The task is to find the strain along [001] under uniaxial stress at which the volume per atom of Fe (bcc) reaches 10.854 Å³, to within 0.008 Å³. Calculations with PBEsol in Quantum ESPRESSO 7.5 are used to answer it. The settings that can be calculated are -2.4, -1.2, 0, +1.2 and +2.4 %. Values in between cannot be run.

The initial run was made at −1.2 % and gave 10.810 Å³.

The value so far is too low. Since stretching a crystal usually gives it more volume, the next setting is +1.2 %, on the side this indicates. It gives 10.893 Å³.

The last two runs, joined by a straight line, point to about +0.1 %. The run at 0 %, the nearest available, gives 10.852 Å³.

That is close enough to the target, and the search stops at this point.